# Which of the crystals that contain nitrogen comes closest to the wanted shear modulus

The search concerns 11 crystals that contain nitrogen. The aim is to find one with a shear modulus of 130.5 GPa ± 4.0 GPa, calculating the candidates one at a time with PBEsol in the unnamed code. Earlier calculations give the formation energy for every candidate. The values are as follows.

| candidate | formation energy (eV/atom) |
|---|---|
| Si5SnN8 (Pm) | -0.8901 |
| TaNb2CN2 (P-6m2) | -0.9946 |
| HfZnGa2N4 (I-42m) | -0.7239 |
| Hf2TaC2N (P3m1) | -1.1553 |
| HfTi2MoN4 (P4mm) | -1.4793 |
| Ta3VN2 (P3m1) | -0.9397 |
| Zr3C2N (P6_322) | -1.1227 |
| Sc2AlIn2N5 (C2/m) | -0.9316 |
| Ti2MoCN2 (I4mm) | -1.1243 |
| HfTi2N2O (I4mm) | -2.0692 |
| Ti7NbN8 (C2/m) | -1.8332 |

Previous results for crystals that contain nitrogen relate the two properties. Those with a higher formation energy mostly have a lower shear modulus, and this directs the choice. The first candidate is TaNb2CN2. Its shear modulus comes out as 206.4 GPa. A value above the target calls for a higher formation energy. The choice is Si5SnN8, whose formation energy is -0.8901 eV/atom, and its result is 87.8 GPa. A straight line through the two most recent points reaches the target at a formation energy of roughly -0.9277 eV/atom. The nearest candidate left is Sc2AlIn2N5, at -0.9316 eV/atom, and its result is 125.4 GPa. The result falls short of the target. The next candidate should have a lower formation energy, and Ta3VN2, at -0.9397 eV/atom, is chosen. It yields 131.7 GPa. The result matches the target of 130.5 GPa within the tolerance. This crystal is the one looked for.